### Notes on pressure and the target volume per atom of SiGe2C (Pmm2)

Question: at which pressure does the volume per atom of SiGe2C (Pmm2) reach 15.770 Å³, within 0.080 Å³? Calculations with PBEsol in GPAW are used to find out. Calculations are limited to 0, 3, 6, 9 and 12 GPa.

Beginning with 9 GPa, the value comes out at 15.470 Å³. So far the value is too low. Known from physics: pressure lowers the volume per atom. Next run uses 3 GPa and gives 16.211 Å³.

The last two runs, joined by a straight line, put the target near 6.6 GPa. Next is 6 GPa, the nearest available, with 15.818 Å³. This meets the target of 15.770 Å³. Search ends.